The question here is at which pressure the mean nearest-neighbour distance of SiO2 (Pa-3) reaches 1.815 Å, within 0.001 Å. It is answered with PBEsol calculations in the unnamed code. For this question the available runs cover 0, 1.5, 3 and 6 GPa only.

The first run, at 0 GPa, gives 1.819 Å. The value so far is too high, and since pressure usually brings the atoms closer together, the next setting to try is 1.5 GPa, which gives 1.817 Å. Taking a straight line through the previous two runs, the target falls at about 3.0 GPa, and the closest setting that can be used, 3 GPa, produces 1.814 Å. With this the result falls inside the tolerance, so no further runs are needed.